**Which of the crystals of three elements has the wanted entropy at 298 K**

This search goes through 17 crystals of three elements to find one with an entropy at 298 K of 14.6 J/(K·mol of atoms) within 1.0 J/(K·mol of atoms). Candidates are calculated one by one using PET-OMAD-S in UPET.

The table below lists the volume per atom of each candidate, taken from earlier calculations.

```
candidate	structure	volume per atom (Å³)
GaAl3N4	I-42m	10.712
Li2AlPd	F-43m	13.734
TaNb3P4	C2	15.540
Rb4Br3Cl	Pm-3m	38.917
ScNbO4	P2/c	11.512
Sc2BiSb	P4/mmm	25.255
ScBO3	R-3c	9.943
Al2CdTe4	I-4	31.636
KMgH3	cubic perovskite	12.583
ScAlRh2	P4/mmm	14.541
TaW2Mo	F-43m	15.990
Y4CuIr3	Im-3m	19.493
PdAsS	P2_13	17.387
AlNiCu	Imm2	11.714
LiZnN	half-Heusler	9.532
B4PN3	Cm	7.268
KScO2	R-3m	13.428
```

For crystals of three elements, earlier results suggest that the volume per atom and the entropy at 298 K rise together: a larger volume per atom mostly means a higher entropy at 298 K. The choice of candidate follows this rule.

We start with Rb4Br3Cl, which gives 53.1 J/(K·mol of atoms). The value is above the target, so we go to a smaller volume per atom. KMgH3, with 12.583 Å³, gives 14.9 J/(K·mol of atoms). KMgH3 gives 14.9 J/(K·mol of atoms), close enough to 14.6 J/(K·mol of atoms), so we stop here after two runs.